For FeCo (Amm2), we seek the biaxial strain in the (100) plane at which the strain normal to the plane equals -1.8 % within 0.2 %, using EAM calculations in LAMMPS. For reference, the available settings are -2.4, -1.2, +1.2 and +2.4 %, and no others.

Starting at -2.4 %, the calculation gives 1.7 %. It is known that a crystal that is stretched in a plane usually gets thinner across it. With the current value too high, the next setting to try is -1.2 %, which yields 0.8 %. A linear estimate based on the two most recent runs points to about +2.3 %. Running at the nearest setting, +2.4 %, gives -1.8 %. That is close enough to the target of -1.8 %, and the search stops here.

All runs described so far appear in the following table, in the order they were carried out.

```
strain (%)	normal strain (%)
-2.4	1.7
-1.2	0.8
2.4	-1.8
```